**Finding the strain along a shortest lattice vector under uniaxial stress that gives InSe (single layer) its target band gap**

At which strain along a shortest lattice vector under uniaxial stress does the band gap of InSe (single layer) come to 1.473 eV, within 0.008 eV? We answer this with PBEsol runs in FLEUR. Before these calculations, another method, r2SCAN, relaxes the crystal structures. We can run the calculations only at -0.8, 0, +0.8 and +1.6 %.

Starting point +0.8 %. Result: 1.417 eV. That is too low, and one run does not show which way to go. A second run at +1.6 % gives 1.364 eV. The linear estimate from the last two runs points to -0.05 %. We run at 0 %, the closest setting we have, and get 1.470 eV. The value is close enough to 1.473 eV, so the search closes after three runs.